This entry searches for the biaxial strain in the (0001) plane at which the density of ZnBeSe2 (R3m) is 4.767 g/cm³, allowing 0.005 g/cm³. PET-MAD-S 1.6 calculations in UPET 0.3.1 supply the values. The calculations can be set up at 0, +0.5, +1 and +1.5 %, and at no other settings.

The first run, at 0 %, gives 4.840 g/cm³.

So far the result is too high. It is known that stretching a crystal usually lowers its density. That points to +1 % as the next setting, and it gives 4.766 g/cm³. That is close enough to the target of 4.767 g/cm³, and the search stops after two runs.